The aim is to find, among 13 crystals that contain germanium, one whose formation energy is -0.8233 eV/atom within 0.1000 eV/atom. Candidates are done one at a time, with PBEsol in the unnamed code.

For each candidate, the volume per atom is already known from earlier calculations. The values follow.

```
candidate	volume per atom (Å³)
TaSiGe (I4mm)	15.1
SnGeSiC (Cm)	17.7
Si11Ge (P3m1)	20.2
WMo3Si4Ge4 (I4mm)	14.1
ZrSiGeSnO8 (Imm2)	10.6
MoSiGe (F222)	14.1
Si2GeN4 (P2_1/m)	11.1
HfSiGe2O8 (Pm)	9.8
PdGe (Pnma)	15.8
Si14GeSn (P-42m)	20.9
Si5GeC4 (P3m1)	12.3
Au8GePb3 (P-4m2)	20.5
Ti2GeSnO8 (Pmmm)	10.6
```

Earlier results for crystals that contain germanium show that a larger volume per atom mostly goes with a higher formation energy. This guides the choice among the candidates.

1. The search starts with TaSiGe, whose formation energy is -0.3726 eV/atom.
2. This is above the target. A candidate with a smaller volume per atom is needed, and MoSiGe (14.1 Å³) is chosen. It gives -0.3051 eV/atom.
3. Against the rule of thumb, MoSiGe moved the result further from the target. The volume per atom alone does not settle it. The search continues. With the last result too high, Si5GeC4 is chosen next for its smaller volume per atom of 12.3 Å³. Its calculation gives -0.0250 eV/atom.
4. This is a step away from the target, contrary to the rule of thumb. The volume per atom of Si5GeC4 did not predict it well. The search continues. Since the value is too high, we pick HfSiGe2O8 with its smaller volume per atom (9.8 Å³) and obtain -2.3611 eV/atom.
5. The linear estimate from the last two results is a volume per atom of about 11.4 Å³. Among the remaining candidates, Si2GeN4 is nearest, with 11.1 Å³. The result is -0.8579 eV/atom.

This is the crystal that was sought. The search ends.